## Finding the biaxial strain in the (010) plane that gives LiInSe2 (Pna2_1) the wanted mean nearest-neighbour distance

We looked for the biaxial strain in the (010) plane at which the mean nearest-neighbour distance of LiInSe2 (Pna2_1) comes to 2.529 Å, give or take 0.001 Å. All runs were done with WC in SIESTA. Runs exist for -3, -2, -1 and 0 % and for no other settings.

Starting at 0 %, we get 2.554 Å. The value so far is too high. Since stretching a crystal usually moves its atoms apart, the next setting to try is -2 %, which gives 2.535 Å.

A linear estimate from the last two runs points to about -2.6 %. We use -3 %, the closest setting available, and get 2.530 Å. That result is within the tolerance, which ends the search.